The question is which of these 11 crystals of space group Amm2 has a maximum zone-centre phonon frequency without LO shift of 267.4 cm⁻¹, within 20.0 cm⁻¹. The maximum zone-centre phonon frequency without LO shift is calculated with PBE in GPAW 26.7.0, one candidate at a time. Earlier calculations give the volume per atom for every candidate, listed below.

\begin{tabular}{lr}
\hline
candidate & volume per atom (Å³) \\
\hline
GeSnO3 & 13.76 \\
Ga3AlAs4 & 23.88 \\
Ge7Sn & 25.46 \\
Ge7Pb & 26.25 \\
SnPbO3 & 14.24 \\
ZrTiGe2O6 & 13.78 \\
PbTiO3 & 13.06 \\
Si3Ge4Sn & 23.89 \\
Al4SbAs3 & 25.14 \\
TiTaGe2 & 16.70 \\
ZrSiGe2 & 21.00 \\
\hline
\end{tabular}

The choice follows a trend seen in earlier results for crystals of space group Amm2: those with a larger volume per atom mostly have a lower maximum zone-centre phonon frequency without LO shift.

1. I started with PbTiO3 and got a maximum zone-centre phonon frequency without LO shift of 595.0 cm⁻¹.
2. The result is above the target, so I moved to a crystal with a larger volume per atom, namely Ga3AlAs4 at 23.88 Å³. It gives 350.3 cm⁻¹.
3. The last result lies above the target. Going to a larger volume per atom, the choice is Ge7Pb with 26.25 Å³, giving 257.6 cm⁻¹.

This is close enough to 267.4 cm⁻¹, and the search ends here after three runs.